Runs with r2SCAN in VASP are used to find the pressure at which the lattice parameter c of InAuO (Cmme) equals 3.943 Å within 0.040 Å. Calculations are available only at the following settings: 0, 3, 6, 9 and 12 GPa.

A first calculation at 0 GPa yields 4.714 Å. So far the result is too high. It is known that pressure usually shortens the lattice parameters. The search therefore continues with 3 GPa and obtains 4.406 Å. The last step went the right way but not far enough, so 6 GPa comes next. It gives 4.187 Å. The linear estimate from the last two runs is about 9.3 GPa. We take 9 GPa, the nearest setting available, and obtain 4.048 Å. The last two runs, joined by a straight line, point to about 11.3 GPa. The run at 12 GPa, the nearest setting, gives 3.951 Å. The result is close enough to the target of 3.943 Å, and the search stops here.